Goal: find the biaxial strain in the (0001) plane at which the band gap of Ga2CS (P3m1) reaches 0.953 eV, within 0.009 eV. Calculations with PBE+D3 in ABINIT answer this. Geometries come from an earlier relaxation with PBE. Calculations are available at 0, +1, +2 and +3 % and at no other settings.

First run at 0 % gives 0.998 eV.

First run at an end of the range: too high. Remaining settings all lie on one side, and +1 % is next, with 0.953 eV. Target reached within the tolerance after two runs, so no further runs are needed.